We want to find the biaxial strain in the (001) plane at which the band gap of Mg2SiSnN4 (I-4) reaches 2.10 eV, within 0.01 eV. To answer this, we run PBEsol calculations in Quantum ESPRESSO 7.5. Keep in mind that runs are possible at 0, +1.5, +3 and +4.5 % and at no other settings.

Our starting point is +3 %. There the result is 2.01 eV.

That lies below the target. To see which direction helps, we add a run at +1.5 %, and obtain 2.06 eV.

A linear estimate from the last two runs points to about +0.3 %. The nearest setting we can use is 0 %, and it gives 2.12 eV.

Since the neighbouring settings 0 % and +1.5 % give results on either side of the target of 2.10 eV, and both fall outside the tolerance, the search cannot succeed with the settings available. The nearer result belongs to 0 %, at 2.12 eV. Linear interpolation between the two suggests a setting of about +0.5 %.